## Screening of crystals that contain magnesium for a target cohesive energy

Among 16 crystals that contain magnesium, the aim was to find one with a cohesive energy of 2.714 eV/atom, within 0.080 eV/atom. Each candidate was calculated separately with RPA@HF in VASP 6.6.1. The crystal structures used here had been relaxed beforehand with HSE06. Before the search began, the mean atomic mass of each candidate was known. It is given below.

```
candidate	structure	mean atomic mass (u)
MgCdS2	P3m1	50.21
MgZnS2	P3m1	38.45
MgCdSe2	P-4m2	73.66
MgCN2	R-3m	16.08
MgS	wurtzite	28.18
MgSe	rock salt	51.64
MgGeS3	R-3	38.62
MgS	zinc blende	28.18
SrMgO2	P4/mmm	35.98
MgO	wurtzite	20.15
MgGeN2	R-3m	31.24
MgSe	zinc blende	51.64
MgCdS2	P-4m2	50.21
MgTe	rock salt	75.95
MgZnC2N4	P2/m	21.22
MgGeO3	R-3	28.99
```

The choice was guided by earlier results for crystals that contain magnesium, in which a higher mean atomic mass was mostly found together with a lower cohesive energy.

First, MgCdS2 (P3m1) was calculated, giving a cohesive energy of 3.181 eV/atom.

Because the result was too high, the search turned to a higher mean atomic mass. MgSe (rock salt), with a mean atomic mass of 51.64 u, gave 3.352 eV/atom.

The result for MgSe (rock salt) did not follow the rule of thumb and moved away from the target. Other factors besides the mean atomic mass must have played a part, and the search went on. To bring the value down, a candidate with a higher mean atomic mass was needed. The choice was MgCdSe2, at 73.66 u, and its result was 2.850 eV/atom.

To bring the value down, a candidate with a higher mean atomic mass was needed. The choice was MgTe, at 75.95 u, and its result was 2.743 eV/atom.

This was the crystal that was being looked for, so the search ended.